We want the biaxial strain in the (0001) plane at which the volume per atom of HfMoN2 (P-6m2) comes to 11.13 Å³, give or take 0.02 Å³, and we are finding it with PBE in VASP 6.6.1. Only -2, -1, 0, +1 and +2 % are open to us as settings for the runs.

First up is the run at -1 %, which gives 10.75 Å³. So far the result is too low. Since stretching a crystal usually gives it more volume, we moved to 0 % next, and that gave 10.87 Å³.

Following a straight line through the last two runs, the target should be near +2.2 %. At +2 %, the nearest setting available, we get 11.13 Å³. This is close enough to the target of 11.13 Å³, and we stop after three runs.